**Finding the strain along [0001] under uniaxial stress at which AlAgS2 (P3m1) reaches a target mean nearest-neighbour distance**

Target: a mean nearest-neighbour distance of 2.423 Å for AlAgS2 (P3m1), within 0.001 Å. Setting to vary: strain along [0001] under uniaxial stress. Each value is calculated with PBE in CP2K. The setting is limited to a fixed set. It can take -0.75, 0, +0.75 and +1.5 %, and nothing in between.

We start at 0 %. The result is 2.425 Å.

The current result is too high. We know that stretching a crystal usually moves its atoms apart. So we move to −0.75 %. The result there is 2.422 Å. This meets the target of 2.423 Å. The search took two runs.